Which of the crystals of space group P4/mmm meets the shear modulus requirement

Among 10 crystals of space group P4/mmm, we look for one whose shear modulus equals 77.0 GPa within 2.0 GPa. SevenNet calculates the shear modulus at the SevenNet-0 level for one candidate at a time.

For each candidate, the mean nearest-neighbour distance is known from earlier calculations and appears in the following table.

| candidate | mean nearest-neighbour distance (Å) |
|---|---|
| Al2CuPtRu2 | 2.59 |
| Sc2InBN4 | 1.86 |
| LaYGa2O6 | 2.09 |
| TaAlCo2 | 2.56 |
| ZrHfGe2 | 2.73 |
| Ba2TaSnO6 | 2.23 |
| Mg6Cd2CN | 2.38 |
| WSiGe | 2.67 |
| Fe3CoNi2 | 2.51 |
| TaCo6Mo | 2.55 |

Among crystals of space group P4/mmm, those with a larger mean nearest-neighbour distance mostly have a lower shear modulus, according to earlier results. We use this to choose the next candidate. Starting with ZrHfGe2, we obtain 31.0 GPa. That is too low, so the next candidate has a smaller mean nearest-neighbour distance: LaYGa2O6, at 2.09 Å. It gives 78.3 GPa. This crystal satisfies the target of 77.0 GPa within the tolerance, and the search closes after two runs.